At which biaxial strain in the (001) plane does the density of states near the Fermi level of MnAlCo2 (Heusler) reach 0.657 states/eV per atom, within 0.005 states/eV per atom? We answer this with r2SCAN calculations in Quantum ESPRESSO 7.5. The calculations use structures previously relaxed with PBEsol. The accessible settings are restricted to -1.5, -0.75, 0, +0.75 and +1.5 %.

At +1.5 %, the result is 0.732 states/eV per atom. The opening run at an extreme setting came out too high, which leaves settings on one side only. At +0.75 %, the value is 0.708 states/eV per atom.

The linear estimate is about -0.84 %. Its nearest available setting, -0.75 %, returns 0.660 states/eV per atom. This satisfies the tolerance, and the search is complete after three runs.